**How share of O replaced by S controls the volume per atom of HfTi3O8 (Cmmm)**

Goal of this search: a volume per atom of 19.55 Å³ for HfTi3O8 (Cmmm), with a tolerance of 0.50 Å³. The setting varied is share of O replaced by S. Calculations use SevenNet-l3i5 in SevenNet. We may pick from 0, 25, 50, 87.5 and 100 %. No other setting can be run.

At 50 %, the first run gives 15.18 Å³. This falls short of the target. A single point cannot show the way. At 0 %, the second run gives 11.19 Å³. That step went the wrong way. So 87.5 %, on the other side, comes next. It gives 19.53 Å³. The search ends at 87.5 %. Its value of 19.53 Å³ lies within the tolerance. Total: three runs.